The task in this exercise is to find the biaxial strain in the (0001) plane that brings the density of GaBPN (P3m1) to 4.36 g/cm³, to within 0.01 g/cm³, using PBEsol as implemented in Quantum ESPRESSO. Calculations are available only at the following settings: 0, +1.2, +2.4 and +3.6 %.

The first run, at 0 %, gives 4.45 g/cm³. Recall that stretching a crystal usually lowers its density. The value so far being too high, the next run takes +1.2 %, and the result is 4.36 g/cm³. With this result inside the tolerance, the search ends after two runs.